### A target maximum gap near the Fermi level among nickel-doped crystals

Among 10 nickel-doped crystals, I looked for one with a maximum gap near the Fermi level of 0.561 eV, within 0.070 eV. I calculated the maximum gap near the Fermi level with r2SCAN in the unnamed code, one candidate at a time. From earlier calculations I already have the change in volume per atom of every candidate. They are listed here:

| candidate | crystal structure | defect | change in volume (%) |
|---|---|---|---|
| MgO | rock salt | Ni-doped, cell of 54 atoms | -0.135 |
| Mg2ZnCd3O6 | Cm | Ni-doped, cell of 24 atoms | -3.129 |
| Li6BrClO2 | P4/mmm | Ni-doped, cell of 30 atoms | 0.495 |
| ZnSnP2 | I-42d | Ni-doped, cell of 40 atoms | -2.300 |
| PbS | rock salt | Ni-doped, cell of 32 atoms | -0.586 |
| GaN | zinc blende | Ni-doped, cell of 32 atoms | -0.222 |
| LiTaO3 | R3c | Ni-doped, cell of 40 atoms | -2.204 |
| GaInTe2 | I4/mcm | Ni-doped, cell of 32 atoms | -3.190 |
| CrFeO3 | R-3 | Ni-doped, cell of 40 atoms | -0.592 |
| BaSrTi2O6 | R3m | Ni-doped, cell of 40 atoms | -1.625 |

In my earlier results for nickel-doped crystals, those with a larger change in volume per atom mostly also have a larger maximum gap near the Fermi level. I used this to guide the choice, but only within nickel-doped crystals.

The search began with Ni-doped MgO, which gave a maximum gap near the Fermi level of 3.366 eV.

Since the result was too high, the next candidate needed a smaller change in volume per atom. I chose Ni-doped GaInTe2, with -3.190 %, and got 0.280 eV.

From a linear estimate through the last two results, the target lies near a change in volume per atom of -2.912 %. The closest remaining candidate is Ni-doped Mg2ZnCd3O6, at -3.129 %. It gave 0.344 eV.

The result was below the target, so the next run was Ni-doped ZnSnP2, with its larger change in volume per atom of -2.300 %. It gave 0.700 eV.

After four runs, I stopped the search without a match. Judging from the results so far and the rule that guided the search, the wanted crystal should have a change in volume per atom between -3.129 % and -2.300 %, but none of the untried candidates lies in that range. The closest result was that of Ni-doped ZnSnP2, at 0.700 eV.